## Finding the strain along [11-20] under uniaxial stress that gives ZnGeN2 (P3m1) a target volume per atom

The target is a volume per atom of 11.971 Å³ for ZnGeN2 (P3m1), with a tolerance of 0.010 Å³. We vary the strain along [11-20] under uniaxial stress and compute each setting with PBE in Quantum ESPRESSO. Runs are possible only at 0, +0.8, +1.6 and +2.4 %, and the search therefore stays within this set.

We begin with a run at 0 %. It gives 11.946 Å³. So far the value is too low. We know that stretching a crystal usually gives it more volume. The next run therefore uses +1.6 % and returns 12.044 Å³. The target lies between the results at 0 % and +1.6 %, so we run next at +0.8 %, between them. It gives 11.999 Å³. Between the adjacent settings 0 % and +0.8 % the result passes the target of 11.971 Å³, but neither value is close enough. The best available is 0 %, which gives 11.946 Å³. A linear estimate puts the target at about +0.38 %.